## Matching a target effective hole mass within crystals of three elements

I want to find which of 9 crystals of three elements has an effective hole mass of 0.86 mₑ, within 0.04 mₑ. I calculate the effective hole mass one candidate at a time with LDA in GPAW 26.7.0.

Earlier calculations give the following minimum direct gap for the candidates:

```
candidate,minimum direct gap (eV)
MgZn2S3 (Imm2),2.472
Li2SO3 (Cc),4.914
HfPdPb (half-Heusler),1.273
Ge3SnO8 (C2/m),1.471
GeSiC2 (P-4m2),1.817
Ga2SeS (R3m),1.086
In2SeS (P-6m2),0.456
GaBN2 (P3m1),3.246
Al3AsP2 (P3m1),2.380
```

The choice is guided by earlier results for crystals of three elements, where a larger minimum direct gap has mostly come with a larger effective hole mass.

The first candidate is Al3AsP2, and its effective hole mass comes out as 0.31 mₑ. Too low, so I move to a larger minimum direct gap and pick GaBN2 (3.246 eV). The result is 0.72 mₑ. To bring the value up I go to a larger minimum direct gap: Li2SO3 at 4.914 eV gives 1.96 mₑ. I am closing this search without a match. From the results so far and the rule that guided the search, the crystal I am looking for should have a minimum direct gap between 3.246 eV and 4.914 eV, but none of the untried candidates falls in that range. The closest result was that of GaBN2, at 0.72 mₑ.